Pressure as a means to set the change in volume per atom of TaSbO5 (I4mm)

The aim here is to find the pressure that gives TaSbO5 (I4mm) a change in volume per atom of -2.46 %, within 0.20 %. All runs use PBE, in GPAW. The calculations cover only the settings 1.5, 3, 4.5 and 6 GPa.

At 1.5 GPa, the first run gives -1.28 %.

Too high a result at the end of the range leaves only one direction open. The first run gave such a result. The next run therefore uses 3 GPa. It yields -2.49 %.

This meets the target of -2.46 % within the tolerance. The search is complete.